This section looks for a mean nearest-neighbour distance of 2.749 Å, within 0.030 Å, among 12 crystals of four elements. We compute the mean nearest-neighbour distance of each candidate separately, with r2SCAN in VASP 6.6.1.

The table below gives the known mean atomic mass of each candidate.

| candidate | structure | mean atomic mass (u) |
|---|---|---|
| Pd5PtSi2Ge | Amm2 | 95.11 |
| Ba2TaBiO6 | Amm2 | 76.06 |
| MgAl2N2F2 | F-43m | 20.61 |
| AlGa3As3P | Amm2 | 61.49 |
| Sc4ZrHfO10 | Amm2 | 38.10 |
| Mg2ZnHgO4 | P4mm | 47.32 |
| Mg2AlGaAu4 | P-3m1 | 116.65 |
| Ti3Pt3Si2Ge | P-62m | 95.29 |
| La2ScTaO7 | Cmmm | 55.97 |
| Li2ScAsS4 | C2/m | 32.75 |
| InCuGe2O6 | R3 | 41.96 |
| CuAgAu4Sn6 | P3m1 | 139.30 |

In earlier results for crystals of four elements, the mean atomic mass and the mean nearest-neighbour distance mostly rise together. A higher mean atomic mass thus points to a larger mean nearest-neighbour distance. This guides the choice.

For AlGa3As3P, the first candidate, the mean nearest-neighbour distance is 2.411 Å. Too low. The next candidate should have a higher mean atomic mass. Ti3Pt3Si2Ge, at 95.29 u, gives 2.503 Å. The value falls short of the target. A higher mean atomic mass is called for. Mg2AlGaAu4 has 116.65 u and gives 2.698 Å. The result is too low. We turn to a higher mean atomic mass and choose CuAgAu4Sn6 (139.30 u). It yields 2.765 Å. This meets the target of 2.749 Å, so the search ends here.